The task is to pick, from 11 crystals with the Heusler structure, one with an elastic constant C44 of 17 GPa, allowing 2 GPa either way. The elastic constant C44 of each candidate is calculated with SevenNet-0 in SevenNet 0.13.0, one at a time.

Earlier calculations already give the mean nearest-neighbour distance of each candidate, as listed in the following table.

```
candidate	mean nearest-neighbour distance (Å)
Li2CdSi	2.742
LiGa2Ni	2.563
Li2InCd	2.896
Li2CdSn	2.921
ScZn2Ru	2.730
Al2CoRh	2.547
LiGa2Pt	2.677
LiGa2Ir	2.643
LiGa2Co	2.548
ZnFeCo2	2.479
Li2CdGe	2.794
```

Earlier results for crystals with the Heusler structure show that those with a larger mean nearest-neighbour distance mostly have a lower elastic constant C44. We used this to guide our choice of candidates.

1. First we calculate LiGa2Pt, which gives 40 GPa.
2. This is too high, so we next take a crystal with a larger mean nearest-neighbour distance: Li2CdGe, whose mean nearest-neighbour distance is 2.794 Å. It gives 25 GPa.
3. A straight line through the last two results puts the target at a mean nearest-neighbour distance of about 2.856 Å. Of the candidates left, Li2InCd comes nearest, with 2.896 Å, and it gives 18 GPa.

The calculation for Li2InCd gives 18 GPa, which meets the target. We needed three runs in all.